To find an elastic constant C11 of 279.2 GPa, within 20.0 GPa, among 14 crystals of space group I4/mmm, we evaluate the candidates one at a time with MACE-MPA-0 in MACE 0.3.16.

The table below collects the mean nearest-neighbour distance of every candidate, taken from earlier calculations.

<table>
<tr><th>candidate</th><th>mean nearest-neighbour distance (Å)</th></tr>
<tr><td>Sc2FeGe2Sn4</td><td>2.67</td></tr>
<tr><td>SrMnSi2</td><td>2.62</td></tr>
<tr><td>In4Ag3</td><td>3.05</td></tr>
<tr><td>SrSi2</td><td>2.49</td></tr>
<tr><td>Fe3Co2</td><td>2.47</td></tr>
<tr><td>TaNb6</td><td>2.87</td></tr>
<tr><td>MoSn2</td><td>2.91</td></tr>
<tr><td>Sr2AlO4</td><td>2.12</td></tr>
<tr><td>Sc2InN3</td><td>2.22</td></tr>
<tr><td>Sn5Te4Se</td><td>3.12</td></tr>
<tr><td>Hf4VC5</td><td>2.21</td></tr>
<tr><td>Pt3Re</td><td>2.77</td></tr>
<tr><td>NaLaBi</td><td>3.33</td></tr>
<tr><td>VSi2</td><td>2.55</td></tr>
</table>

Earlier results indicate that, within crystals of space group I4/mmm, the elastic constant C11 is mostly lower where the mean nearest-neighbour distance is larger. This trend guides the selection. We begin with SrMnSi2 and obtain 93.2 GPa. Since the value is too low, the search moves to Sc2InN3, whose mean nearest-neighbour distance is smaller at 2.22 Å. Its result is 358.1 GPa. The value lies above the target, and Fe3Co2, with a larger mean nearest-neighbour distance of 2.47 Å, comes next. The calculation yields 312.6 GPa. To bring the result down, the next candidate is VSi2, whose mean nearest-neighbour distance of 2.55 Å is larger. It gives 271.6 GPa. With this result, the search has found the crystal it looks for.